The aim is to find, among 11 crystals that contain germanium, one with a minimum direct gap of 1.1 eV ± 0.1 eV. Candidates are calculated one by one with revPBE in FLEUR MaX-R8.1. The geometries used here come from a prior PBE relaxation.

We already have the mean atomic mass for every candidate, as follows.

| candidate | mean atomic mass (u) |
|---|---|
| Ti2Pt2SiGe (P-4m2) | 97.8 |
| Tl2CdGeTe4 (I-42m) | 138.0 |
| Sr3GeSe (P3m1) | 82.9 |
| SiGe (zinc blende) | 50.4 |
| Si2Ge (P-3m1) | 42.9 |
| MoGePbO6 (P312) | 52.4 |
| TiGe (zinc blende) | 60.2 |
| SiGe (Imm2) | 50.4 |
| GeSnO4 (P2/c) | 42.6 |
| Ge2TeSe (R-3m) | 88.0 |
| Ge2Sn2Te3Se (Cm) | 105.6 |

Among crystals that contain germanium, earlier results link a higher mean atomic mass to a smaller minimum direct gap in most cases. We use this to choose.

A first calculation on TiGe gives 0.3 eV.

This is too low. A crystal with a lower mean atomic mass is next: GeSnO4, with 42.6 u. It gives 1.3 eV.

A linear estimate from the last two results gives a mean atomic mass of about 46.1 u. The closest remaining candidate is Si2Ge (42.9 u), which gives 1.2 eV.

This is the crystal sought. The search ends after three runs.